We search for the pressure that brings the lattice parameter c of Mg4Zn3O7 (R-3m) to 50.56 Å. The tolerance is 0.04 Å. All runs use PBEsol in VASP 6.6.1. We can run at 0, 2, 4 and 8 GPa. No other settings are possible.

A run at 0 GPa comes first. It gives 51.27 Å. The value so far is too high. We know that pressure usually shortens the lattice parameters. This points to 4 GPa as the next setting. It gives 50.90 Å.

A straight line through the last two runs reaches the target at about 7.7 GPa. The nearest available setting is 8 GPa. It gives 50.55 Å. The tolerance is met, so the search ends. It took three runs in total.